## Selecting from crystals that contain tin by maximum zone-centre phonon frequency without LO shift

Exercise: search 11 crystals that contain tin for a maximum zone-centre phonon frequency without LO shift of 242 cm⁻¹. The tolerance is 10 cm⁻¹. We calculate one candidate at a time with GFN1-xTB in tblite 0.8.0.

The following table lists the mean atomic mass of each candidate, which is known beforehand.

| candidate | structure | mean atomic mass (u) |
|---|---|---|
| Si5Sn3 | R3m | 62.1 |
| Ge4Sn3Pb | Amm2 | 106.7 |
| Ge13Sn | Cm | 75.9 |
| Si3Ge2Sn5 | R3m | 82.3 |
| Si2Ge3Sn5 | Cm | 86.8 |
| Si4Ge5Sn | R3m | 59.4 |
| Si2Sn | Imm2 | 58.3 |
| SiSn | Pmma | 73.4 |
| Si5Sn3 | P-43m | 62.1 |
| Si7GeSn2 | R3m | 50.7 |
| Si3Ge5Sn2 | I-4m2 | 68.5 |

For crystals that contain tin, earlier results link the mean atomic mass to the maximum zone-centre phonon frequency without LO shift. A higher mean atomic mass mostly comes with a lower maximum zone-centre phonon frequency without LO shift. The search follows this trend.

The first candidate is Si4Ge5Sn. Its maximum zone-centre phonon frequency without LO shift comes out as 348 cm⁻¹. We are above the target. We therefore move to a higher mean atomic mass. The candidate Ge13Sn has 75.9 u and gives 235 cm⁻¹. The tolerance is met. We have found the crystal after two runs.